Biaxial strain in the (001) plane as a control on the in-plane stress of LiCrRu2 (Heusler)

We ask at which biaxial strain in the (001) plane the in-plane stress of LiCrRu2 (Heusler) reaches 2.655 GPa, within 0.300 GPa, and answer with PBE calculations in SIESTA 5.4.2. Runs are available at -1, -0.5, +0.5 and +1 % and at no other setting.

The search begins at -1 %, which gives -3.017 GPa.

It is known that more stretching needs more tensile stress. As the present result is too low, the search continues with -0.5 % and finds -1.620 GPa.

A straight line through the two latest points meets the target near +1.03 %. At +1 %, the closest available setting, we obtain 2.798 GPa.

That meets the target of 2.655 GPa within the tolerance, and the search stops after three runs.